Goal: find the biaxial strain in the (11-20) plane at which the volume per atom of YAlPd (P-62m) reaches 19.75 Å³, within 0.03 Å³. Calculations with PBE in Quantum ESPRESSO. The grid of settings is fixed at -3, -2, -1 and 0 %, so every run has to use one of these.

First run at 0 % gives 20.10 Å³. As stretching a crystal usually gives it more volume, a value that is too high calls for a step toward -2 %. That run gives 19.76 Å³. This is within tolerance of the target, so the search ends.